## Selection of crystals that contain molybdenum by density

For 9 crystals that contain molybdenum, the density is calculated successively with HSE12s in the unnamed plane-wave code until one is found with a value of 10.527 g/cm³, within 0.070 g/cm³.

For all candidates, the mean atomic mass is available beforehand and appears in the table that follows.

| candidate | mean atomic mass (u) |
|---|---|
| Mo2C (P-31m) | 67.97 |
| TaMo3N4 (P-3m1) | 65.60 |
| VNi4Mo (Pmmn) | 63.61 |
| Ni2Mo (Immm) | 71.11 |
| TaWMo4 (Cmmm) | 124.77 |
| CoMo (CsCl type) | 77.44 |
| RuMoGe (P-6m2) | 89.88 |
| MoSi2 (I4/mmm) | 50.71 |
| NbMo2 (cubic Laves) | 94.94 |

The choice of candidates rests on earlier findings for crystals that contain molybdenum, according to which their mean atomic masses and densities mostly increase together.

1. The search begins with VNi4Mo, for which the calculation gives 9.332 g/cm³.
2. As the result is too low, CoMo is chosen next, its mean atomic mass of 77.44 u being higher. It produces 9.467 g/cm³.
3. Because this value is below the target, the next calculation concerns RuMoGe, whose mean atomic mass is higher, at 89.88 u. It returns 10.556 g/cm³.

This crystal is therefore the one sought, and the search concludes.